### The shear modulus of crystals of three elements and the search for a match

Which of 10 crystals of three elements has a shear modulus of 33.9 GPa, within 2.0 GPa? We calculate the shear modulus for one candidate at a time, with PET-OMat-S in UPET. Earlier calculations give the volume per atom of each candidate. The table lists them.

| candidate | structure | volume per atom (Å³) |
|---|---|---|
| MgHgS2 | I-42d | 24.903 |
| Ni2HgSn | P-6m2 | 17.597 |
| ZnIn2S4 | spinel | 22.123 |
| TiCr2Mo | Heusler | 13.666 |
| In2NiAg | Heusler | 18.095 |
| Fe3CoNi4 | Pm | 10.585 |
| Mg2PCl | P-6m2 | 22.946 |
| InCu4Bi | F-43m | 16.512 |
| NiRuGe2 | P4/mmm | 13.546 |
| InAgAu | half-Heusler | 23.099 |

The choice follows a trend seen in earlier results for crystals of three elements. In these crystals, the shear modulus mostly falls as the volume per atom rises. A larger volume per atom usually means a lower shear modulus.

We start with MgHgS2. The result is 17.9 GPa. To bring the value up, we need a smaller volume per atom. ZnIn2S4 has 22.123 Å³ and gives 29.6 GPa. That falls short. Next is In2NiAg, whose volume per atom is smaller at 18.095 Å³. The calculation yields 15.6 GPa. This goes the wrong way. In2NiAg did not follow the trend, which shows that the volume per atom alone does not decide. We continue. To bring the value up, we need a smaller volume per atom. NiRuGe2 has 13.546 Å³ and gives 32.9 GPa. The result is within the tolerance of the target value. This crystal is the answer.